I search for the pressure that gives KScSn2O6 (Amm2) a minimum direct gap of 6.019 eV (tolerance 0.070 eV), calculating with PBE0 in VASP. Before these calculations I had relaxed all crystal structures with r2SCAN. I can only run the calculations at 0, 4, 8 and 16 GPa.

Run 1, at 0 GPa, gives 4.616 eV. The first run already sat at an end of the available settings and gave a value that is too low. Only one direction is left to try. I took 8 GPa, which gives 5.412 eV.

Drawing a straight line through the last two results, I expect the target near 14.1 GPa. I run the closest setting, 16 GPa, and get 6.014 eV. The result matches the target of 6.019 eV closely enough, so I end the search.